At what biaxial strain in the (010) plane does the mean nearest-neighbour distance of Si2GeSn3N8 (Pm) come to 1.8411 Å, within 0.0010 Å? To answer this, we carried out PBE calculations with VASP 6.6.1. Runs could be performed only at -1.6, -0.8, 0, +0.8 and +1.6 %.

A first run at 0 % gives 1.8465 Å. At this point the value is too high. It is known that stretching a crystal usually moves its atoms apart. Following this, we chose -1.6 %, which gives 1.8362 Å.

A straight line through the last two runs reaches the target at about -0.84 %. The nearest available setting is -0.8 %, which gives 1.8412 Å. This is within the tolerance of the target, and the search ends here.